### Finding the right share of Zr replaced by V for a chosen formation energy in ZrWSi (P-62m)

The goal is a formation energy of -0.462 eV/atom for ZrWSi (P-62m), give or take 0.010 eV/atom. The question is what share of Zr replaced by V gets there. We use PBEsol calculations in VASP 6.6.1 to find out. Runs were possible at a fixed set of settings only. These were 0, 33.3, 66.7 and 100 %.

We start at 66.7 %. The result is -0.366 eV/atom.

That is too high. One run does not show which way to go, so we try 33.3 %. It gives -0.463 eV/atom.

The target is reached, and the search ends after two runs.

An interpolation between the runs puts the exact value of -0.462 eV/atom at about 33.6 %.